### Finding the biaxial strain in its plane that gives WTeSe (single layer) a chosen electron affinity

We want the biaxial strain in its plane at which WTeSe (single layer) has an electron affinity of 3.588 eV, within 0.020 eV. To find it, runs are made with LDA in SIESTA 5.4.2. The calculations use structures that had previously been relaxed with PBEsol. The choice of settings is limited to 0, +0.75, +1.5 and +2.25 %, and no further values can be calculated.

At +2.25 %, the starting point, the result is 3.940 eV.

With the first setting already at the limit of the range and its result too high, every remaining candidate lies on one side. Next in line is +0.75 %, with a result of 3.700 eV.

A linear estimate from the last two runs puts the target at roughly +0.05 %. We therefore run at 0 %, the closest available setting, and obtain 3.578 eV.

The value lies inside the tolerance, so the search finishes with three runs.